Here is the question. At which strain along [100] under uniaxial stress does the volume per atom of ZnSiN2 (Pna2_1) reach 10.63 Å³, within 0.01 Å³? We answer it with PBE calculations in Quantum ESPRESSO. There are runs at 0, +0.5, +1 and +1.5 %. Those are the only settings we can use.

Start with 0 %. The value comes out at 10.55 Å³.

Right now we are too low. From physics, stretching a crystal usually gives it more volume. So the next run should use +1 %. That run gives 10.61 Å³.

A linear estimate from the last two points puts the target near +1.33 %. We run at +1.5 %, the closest available setting. That gives 10.63 Å³.

That result falls inside the tolerance. The search ends here, with three runs in total.